This section looks for a crystal among 8 crystals that contain scandium whose band gap is 0.754 eV, within 0.020 eV. Candidates are calculated one after another with PBE in FLEUR MaX-R8.1. The geometries come from an earlier relaxation with rev-vdW-DF2.

The following table lists the known mean atomic mass of each candidate.

```
candidate	structure	mean atomic mass (u)
ScInGe2Te5	P3m1	105
Sc2Ge2S5	P-3m1	44
ScGe2SbSe5	P3m1	79
Sc2Ge2O5	P-3m1	35
ScGe2SbTe5	P3m1	106
Sc4GeTe7	P-3m1	95
Sc2Ge2Se5	P-3m1	70
ScGe2SbS5	P3m1	52
```

Guided by earlier results for crystals that contain scandium, the search assumes that a higher mean atomic mass mostly means a smaller band gap.

First in line is Sc4GeTe7, with a band gap of 0.382 eV. That is too low, so a crystal with a lower mean atomic mass comes next: Sc2Ge2Se5, with 70 u. It gives 0.767 eV. This is the crystal that was looked for, so the search ends here.